## Crystals of three elements: picking one by its net spin moment per atom

Which of these 16 crystals of three elements has a net spin moment per atom of 0.40 μB, within 0.06 μB? We find out by running PBE in the unnamed code on one candidate at a time.

Here is the density of states near the Fermi level for each candidate, taken from earlier calculations.

| candidate | structure | DOS within 0.2 eV of the Fermi level (states/eV per atom) |
|---|---|---|
| CoNiSi2 | Pmm2 | 0.4 |
| Cr2MoN3 | Immm | 0.4 |
| Nb4VN5 | I4/mmm | 0.5 |
| Fe2NiPt | P2/m | 0.9 |
| Al2CoIr | P4/mmm | 0.3 |
| MnNi2Sn | Heusler | 0.7 |
| FeNi4Au2 | R-3m | 1.4 |
| TiCo2Pd | P4mm | 1.1 |
| NiPdRu | Fmm2 | 1.7 |
| AlCoCu2 | R-3m | 0.6 |
| CoNi6Pt | P4/mmm | 1.5 |
| Nb3Cr2N5 | C2/m | 0.5 |
| Co2RuSi | Heusler | 1.1 |
| MnFeCo6 | Fm-3m | 1.4 |
| Co2CuGe2 | Pmma | 0.6 |
| SrVS3 | P6_3/mmc | 0.7 |

Earlier results for crystals of three elements show that those with a higher density of states near the Fermi level mostly have a larger net spin moment per atom. We use that to pick which candidate to try.

We start with MnNi2Sn, and its net spin moment per atom comes out at 1.02 μB.

The result is above the target, so we go for a lower density of states near the Fermi level. With Al2CoIr, at 0.3 states/eV per atom, we get 0.07 μB.

The result is below the target, so we go for a higher density of states near the Fermi level. With AlCoCu2, at 0.6 states/eV per atom, we get 0.41 μB.

This crystal meets 0.40 μB, and we need to look no further.